Calculations with Tersoff in LAMMPS are used to identify which of 11 crystals of two elements has a mean nearest-neighbour distance of 2.403 Å, within 0.020 Å. The candidates are treated one at a time.

The mean atomic mass of each candidate is already known and is listed below.

| candidate | structure | mean atomic mass (u) |
|---|---|---|
| Si3Ge | Imm2 | 39 |
| Si13Ge3 | Pm | 36 |
| Si7Ge3 | Imm2 | 41 |
| Si5C3 | P-43m | 22 |
| Si3Ge | Cmcm | 39 |
| Si4C | R3m | 25 |
| Si2Ge3 | R-3m | 55 |
| SiC3 | Imm2 | 16 |
| SiGe7 | Pmm2 | 67 |
| SiGe | Cm | 50 |
| Si9Ge5 | R3m | 44 |

Among crystals of two elements, a higher mean atomic mass has mostly gone with a larger mean nearest-neighbour distance in earlier results, and the search makes use of this.

The first crystal calculated is SiC3, with the result 1.623 Å.

The result lies below the target. Moving to a higher mean atomic mass, the next candidate is SiGe7, at 67 u, and it gives 2.424 Å.

Since the value is too high, a candidate with a lower mean atomic mass follows, namely Si2Ge3 with 55 u. The calculation gives 2.402 Å.

The result matches the target of 2.403 Å, so this is the crystal that was looked for.